In this example, the question is which of 14 crystals that contain magnesium has a minimum direct gap of 1.977 eV, within 0.100 eV. We calculate the minimum direct gap for one candidate at a time, using r2SCAN in the unnamed code.

The mean atomic mass of each candidate is already known, as listed in the table below.

\begin{tabular}{lrr}
\hline
candidate & structure & mean atomic mass (u) \\
\hline
MgAg2GeTe4 & I-42m & 102.9 \\
CaMg2Sb2 & P-3m1 & 66.4 \\
BaMg2Hg3O6 & C2/m & 73.6 \\
MgCdTe2 & P3m1 & 98.0 \\
Sr2MgWO6 & I4/m & 47.9 \\
MgHfN2 & P3m1 & 57.7 \\
MgZn2Te2Se & Cm & 81.5 \\
Mg2ZnCdO4 & P3m1 & 36.3 \\
Mg3TeSeS & P3m1 & 51.9 \\
MgTa2SiO8 & P2 & 45.2 \\
Mg4TeSe2S & P3m1 & 51.9 \\
MgCu2SiSe3S & Cm & 56.1 \\
Mg2ZnCdS4 & P3m1 & 44.3 \\
MgAg2GeSe4 & I-4 & 78.6 \\
\hline
\end{tabular}

Earlier results for crystals that contain magnesium show that those with a higher mean atomic mass mostly have a smaller minimum direct gap. We can use this to guide the choice.

First on the list is Sr2MgWO6, which gives a minimum direct gap of 3.472 eV.

That is too high, so next is a crystal with a higher mean atomic mass: MgAg2GeSe4, at 78.6 u. It gives 0.998 eV.

Using a straight line through the two latest results, the estimate is a mean atomic mass of about 66.5 u. Of the candidates left, CaMg2Sb2 (66.4 u) is closest, and its result is 2.027 eV.

Here we have found the crystal we wanted, after three runs.